### Finding the share of Zn replaced by Al that gives Zn5Au (P-62m) its wanted lattice parameter c

Calculations with PBEsol in the unnamed code tell us at which share of Zn replaced by Al the lattice parameter c of Zn5Au (P-62m) equals 4.6888 Å within 0.0200 Å. Only the settings 0, 3.33, 6.67 and 20 % are available for a run, and the search stays within them.

At 3.33 %, the first calculation yields 4.5865 Å.

We need a second point, because the value is too low and one run does not show the way. At 6.67 % we get 4.6793 Å. This meets the target of 4.6888 Å within the tolerance, after two runs in total.